### Matching a target band gap within crystals of three elements

Which of these 11 crystals of three elements reaches a band gap of 1.7 eV (within 0.4 eV)? We check one candidate after another with GLLB-SC calculations in GPAW. All geometries were relaxed with PBEsol beforehand. Here are the candidates with their known mean atomic mass:

```
candidate  structure  mean atomic mass (u)
GeSnTe2           Cm                   112
Al3GaSb4       P-4m2                    80
TaGaO4      I4_1/amd                    52
BaSr3Te4       Pm-3m                   114
Ba3SrF8        Pm-3m                    54
Mg3ZnF8         Pmmm                    24
ScGaN2        Pmc2_1                    36
AlInO3      P6_3/mmc                    38
Pb4Se3S        Pm-3m                   137
GaInN2          R-3m                    53
ZrTiS4           I-4                    45
```

In earlier results for crystals of three elements, the crystals with a smaller band gap were mostly the ones with a higher mean atomic mass, so we use the mean atomic mass to guide the search.

Our first calculation is for Mg3ZnF8. The result is 9.6 eV.

That is too high. The next candidate, GeSnTe2, has a higher mean atomic mass (112 u) and gives 0.5 eV.

That is too low. The next candidate, Al3GaSb4, has a lower mean atomic mass (80 u) and gives 1.5 eV.

So this crystal matches within the tolerance, and the search stops here.